## Setting the biaxial strain in the (001) plane to match a wanted mean nearest-neighbour distance for MgZn2Te2Se (Imm2)

The question here is at which biaxial strain in the (001) plane the mean nearest-neighbour distance of MgZn2Te2Se (Imm2) reaches 2.562 Å, within 0.001 Å. We answer it with PBEsol calculations in VASP 6.6.1. You can choose from -2.4, -1.6, -0.8 and 0 %. Other settings cannot be run.

Running at 0 % first, we obtain 2.574 Å. The current result is too high. It is known that stretching a crystal usually moves its atoms apart, so the search continues with -0.8 %. This gives 2.568 Å. The last two results, joined by a straight line, point to about -1.60 %. Running at the nearest available setting, -1.6 %, gives 2.562 Å. This is within the tolerance of the target, so the search stops here.